**Sn2TeSe (single layer): adjusting biaxial strain in its plane to reach a wanted band gap**

The aim here is a band gap of 0.93 eV for Sn2TeSe (single layer), accurate to 0.02 eV, and the setting to vary is the biaxial strain in its plane. All runs use vdW-DF3-opt2 in Quantum ESPRESSO. The geometry of each crystal comes from an earlier relaxation with HSE06. It is worth stating the constraint explicitly: the only settings available for runs are -1, 0, +1 and +2 %.

A first run at +2 % yields 1.06 eV.

With the first run at one end of the range and its value too high, there is only one direction left to search. 0 % comes next and yields 0.92 eV.

This result is within the tolerance, so the search is finished.

For exactly 0.93 eV, interpolation between the runs gives a setting of about +0.14 %.